## Searching crystals that contain oxygen for a target band gap

The target is a band gap of 3.67 eV, with a tolerance of 0.20 eV. We compute candidates from 8 crystals that contain oxygen one after the other, using BLYP+D4 in the unnamed plane-wave code. Before the search starts, we list the mean nearest-neighbour distance of each candidate from earlier calculations.

| candidate | structure | mean nearest-neighbour distance (Å) |
|---|---|---|
| SiO2 | rutile | 1.770 |
| SrBiSbO6 | P312 | 2.099 |
| SrBi2O6 | P-31m | 2.192 |
| SrSb2O6 | P-31m | 2.081 |
| SiO2 | P1 | 1.624 |
| LaAlO3 | cubic perovskite | 2.057 |
| SiO2 | C2 | 1.624 |
| SiO2 | I4_1/amd | 1.769 |

Among crystals that contain oxygen, a larger mean nearest-neighbour distance has mostly gone together with a smaller band gap in earlier results, and the search makes use of this. For SiO2 (C2), the first candidate, we obtain a band gap of 5.75 eV. Since the result is too high, we go to a larger mean nearest-neighbour distance: SiO2 (rutile), at 1.770 Å, gives 5.46 eV. This is too high, so we take a crystal with a larger mean nearest-neighbour distance next: SrSb2O6, whose mean nearest-neighbour distance is 2.081 Å. It gives 2.75 eV. Too low. Next comes LaAlO3, with a smaller mean nearest-neighbour distance of 2.057 Å. We obtain 3.72 eV. This crystal matches the target of 3.67 eV, and the search stops after four runs.